Pressure required for a target minimum direct gap in Mg3ZnO4 (P4/mmm)

The aim is to find the pressure at which Mg3ZnO4 (P4/mmm) has a minimum direct gap of 3.76 eV, to within 0.02 eV. Calculations were performed with PBEsol using GPAW 26.7.0. Calculations are available only at the following settings: 0, 2.5, 5 and 10 GPa.

The first run, at 0 GPa, gives 3.52 eV.

A value that is too low at the outermost setting leaves only one direction open. This was the outcome of the first run, and the search continued with 5 GPa, which gave 3.76 eV. The search is complete. The setting 5 GPa gives 3.76 eV, within the tolerance.